Search for a target basal-plane phonon-limited resistivity at 300 K among crystals that contain aluminium

This search aims to identify, among 13 crystals that contain aluminium, one whose basal-plane phonon-limited resistivity at 300 K equals 9.5 μΩ cm within 0.7 μΩ cm. The basal-plane phonon-limited resistivity at 300 K of each candidate is computed individually with PBEsol in the unnamed code. The following table gives, for each candidate, the Drude plasma energy taken from earlier calculations.

| candidate | structure | Drude plasma energy (eV) |
|---|---|---|
| Ti2AlRu3 | P4/mmm | 4.97 |
| AlCu2Pt | P-3m1 | 6.47 |
| Al3Ru2 | I4/mmm | 4.31 |
| AlCu2Ag | P4mm | 8.16 |
| Ti2AlW | P4/mmm | 4.21 |
| AlGaIr2 | P4/mmm | 4.70 |
| MgAlSi | P4/nmm | 6.98 |
| Al3Co2Ru | P4/mmm | 4.31 |
| Ti2AlMo | P4/mmm | 4.21 |
| AlCu2Pt | I-4m2 | 6.89 |
| TiNbAl2 | I-4m2 | 3.82 |
| BaAl4 | I4/mmm | 3.87 |
| AlCu3 | P-6m2 | 6.64 |

In earlier results for crystals that contain aluminium, the Drude plasma energies and basal-plane phonon-limited resistivities at 300 K mostly move in opposite directions: a higher Drude plasma energy goes with a lower basal-plane phonon-limited resistivity at 300 K. The search draws on this.

The first candidate is BaAl4, with a calculated basal-plane phonon-limited resistivity at 300 K of 18.9 μΩ cm. Since the value exceeds the target, the next candidate should have a higher Drude plasma energy. The calculation for Ti2AlRu3, whose Drude plasma energy is 4.97 eV, gives 9.6 μΩ cm. This lies within the tolerance, and the crystal is accordingly the one being looked for.